Matching a target maximum zone-centre phonon frequency without LO shift within a set of crystals that contain lead

This page tracks a search through 13 crystals that contain lead for a maximum zone-centre phonon frequency without LO shift of 837 cm⁻¹ within 20 cm⁻¹, with each candidate calculated separately in UPET 0.3.1 at the PET-MAD-S 1.6 level.

The table below collects the mean nearest-neighbour distance for every candidate, taken from earlier calculations.

| candidate | structure | mean nearest-neighbour distance (Å) |
|---|---|---|
| GePb4C3 | Amm2 | 2.37 |
| NaTlPb2I6 | P4/mmm | 3.39 |
| MgGePb2N4 | I-4 | 2.03 |
| MgPb2S3 | P-3m1 | 2.85 |
| ScVPb2O6 | Amm2 | 1.95 |
| SnPb3Te2Se2 | Pmmm | 3.16 |
| TlPbI3 | Pnma | 3.26 |
| Sn2Pb3Te4Se | Cm | 3.08 |
| Pb6As3P | R-3m | 2.95 |
| Pb4TeSeS2 | C2/m | 3.05 |
| GePb5C4 | R3m | 2.35 |
| PbTiO3 | cubic perovskite | 2.13 |
| HfPbSb2S2 | P4mm | 2.72 |

The choice is guided by a pattern seen in earlier results for crystals that contain lead: a larger mean nearest-neighbour distance mostly comes with a lower maximum zone-centre phonon frequency without LO shift.

The first candidate is MgGePb2N4, and its maximum zone-centre phonon frequency without LO shift comes out as 692 cm⁻¹. Below target. A candidate with a smaller mean nearest-neighbour distance is taken: ScVPb2O6, mean nearest-neighbour distance = 1.95 Å, giving 825 cm⁻¹. This crystal therefore fulfils the search, which ends after two runs.